# Selecting from crystals of four elements by minimum direct gap

Among 11 crystals of four elements, the aim is to find a crystal with a minimum direct gap of 4.1 eV, within 0.1 eV. Each candidate is calculated in turn, using PBEsol in VASP. The following table gives the formation energy of the candidates, taken from calculations made earlier.

| candidate | formation energy (eV/atom) |
|---|---|
| MgFePbH6 (F-43m) | -0.05 |
| Rb2KVO8 (I-42m) | -1.39 |
| CaZrO2F2 (R3m) | -3.62 |
| ZrHfSn2O6 (Fm-3m) | -2.47 |
| Ba3ZrTi2O9 (Pmm2) | -3.31 |
| Ca2SnPbO6 (I4/m) | -2.01 |
| Y3Sc3AlN7 (Cm) | -1.79 |
| Sr2BBrN2 (R-3m) | -1.49 |
| VInCd2O6 (C2/m) | -1.62 |
| YSc2GaN4 (Imm2) | -1.46 |
| BaSr2Zr3O9 (P-3m1) | -3.38 |

Among crystals of four elements, earlier results show that those with a higher formation energy mostly have a smaller minimum direct gap. This guides the choice of the next candidate. For Ba3ZrTi2O9, the first crystal calculated, the minimum direct gap is 2.5 eV. With the last result too low, CaZrO2F2 is chosen next for its lower formation energy of -3.62 eV/atom. Its calculation gives 4.1 eV. This crystal satisfies the target within the tolerance, which ends the search after two runs.